Calculations with PBE in VASP determine at which biaxial strain in the (110) plane the volume per atom of InPt5P (P4/mmm) reaches 16.342 Å³ within 0.020 Å³. Calculations are available only at -1, -0.5, 0, +0.5 and +1 %.

A first run at 0 % gives 16.136 Å³.

The result is too low. It is known that stretching a crystal usually gives it more volume, which points to +1 %. The run at +1 % gives 16.347 Å³. This lies within tolerance, so the search stops after two runs.